This search seeks the biaxial strain in the (001) plane for which GeSnO2 (P4/nmm) has an in-plane stress of -2.558 GPa, with a tolerance of 0.300 GPa. Each run is a rev-vdW-DF2 calculation performed in VASP. Within this study, a crystal can be evaluated at -1.5, -0.75, +0.75 and +1.5 % only.

At -0.75 %, the initial calculation yields -1.526 GPa. So far the value is too high. It is known that more stretching needs more tensile stress. The search therefore moves to -1.5 %, and the result is -3.162 GPa. The adjacent settings -1.5 % and -0.75 % enclose the target of -2.558 GPa between their results, and no further setting lies between them. Neither result is within the tolerance. The closest result is that of -1.5 %, -3.162 GPa, and a straight line between the two reaches the target near -1.22 %.